We ask what biaxial strain in the (100) plane brings the minimum direct gap of AlAgS2 (I-42d) to 3.130 eV, allowing a deviation of 0.005 eV. The answer is sought through calculations with HSE06 in VASP 6.6.1. Runs are possible at no settings other than -2, -1, 0, +1 and +2 %, so the question can be answered only to within the spacing of this set.

Starting at 0 %, one obtains 3.184 eV.

Being too high, this calls for a change of setting, but its direction cannot be told from one run. A second run at −1 % gives 3.209 eV.

Taking the last two results as lying on a straight line gives an estimate of about +2.2 % for the target. The closest setting available is +2 %, where the calculation gives 3.130 eV.

With this value inside the tolerance, the search comes to an end.